**Selection among crystals of space group R3m that contain bromine of a crystal with a prescribed band gap**

Among 9 crystals of space group R3m that contain bromine, a crystal is sought whose band gap is 1.37 eV, to within 0.06 eV. For this purpose the band gap is calculated candidate by candidate with r2SCAN+rVV10 using VASP 6.6.1. The crystal structures had been relaxed beforehand with PBEsol.

Values of the mean atomic mass, known beforehand for every candidate, are collected in the following table.

```
candidate	mean atomic mass (u)
Li2IBr	55.2
Na2TeBr3Cl3	57.7
Cs2TeBr3Cl3	82.2
Rb2TeBr3Cl3	71.6
Au2IBr	150.2
Ag2IBr	105.6
Cs2CdPbBr3Cl3	93.1
Cu2IBr	83.5
K2TeBr3Cl3	61.3
```

The choice is guided by a trend seen in earlier results for crystals of space group R3m that contain bromine: among them, a higher mean atomic mass mostly goes with a smaller band gap.

1. For the first candidate, Cs2CdPbBr3Cl3, the calculation gives 2.60 eV.
2. To lower the result, a crystal with a higher mean atomic mass is required, and Ag2IBr, with 105.6 u, is selected. It gives 1.36 eV.

This crystal is therefore the one that was sought, and the search ends.